**On the pressure required for a given lattice parameter a of CdPbTeSe (R3m)**

The question considered here is which pressure gives CdPbTeSe (R3m) a lattice parameter a of 4.219 Å, to within 0.009 Å. It is answered with PET-OMat-S calculations carried out in UPET 0.3.1. The set of settings at which calculations were possible is limited to 0, 2, 4, 6 and 8 GPa.

Calculated at 8 GPa, the value is 4.178 Å. Given that the present result is too low, and given that pressure usually shortens the lattice parameters, the appropriate next setting is 6 GPa. It gives 4.216 Å. With this result inside the tolerance, the search is complete after two runs.